Among 14 crystals that contain tellurium, we look for one with a Debye temperature of 196.60 K, to within 5.00 K. Candidates are calculated one after another with PBEsol in the unnamed code. The mean atomic mass is already known for each candidate and is listed below.

| candidate | structure | mean atomic mass (u) |
|---|---|---|
| GeTe | R3m | 100 |
| Zn2Cd2Te3Se | P3m1 | 102 |
| AlAgSiTe3Se | P1 | 89 |
| Cd6Te3SeS2 | P31m | 100 |
| In2GeTe | I-42d | 107 |
| LiInTe2 | R-3m | 94 |
| RbGaTe2 | P6_3/mmc | 103 |
| Zn5TeSe2S2 | Imm2 | 68 |
| Zr3Te2Se | Cmcm | 101 |
| Sn6Te5Se | C2/m | 119 |
| CdPb3Te4 | Pm-3m | 156 |
| BeCu2GeTe2Se2 | C2 | 78 |
| KNaAl2Te4 | I422 | 78 |
| CdAu2SiTe4 | I-42m | 131 |

The choice is guided by earlier results for crystals that contain tellurium: in these, a higher mean atomic mass mostly comes with a lower Debye temperature. For BeCu2GeTe2Se2, the first candidate, the calculated Debye temperature is 272.95 K. To lower the result, In2GeTe is taken next, with a higher mean atomic mass of 107 u. It gives 194.08 K. This is the crystal that was looked for. The search took two runs.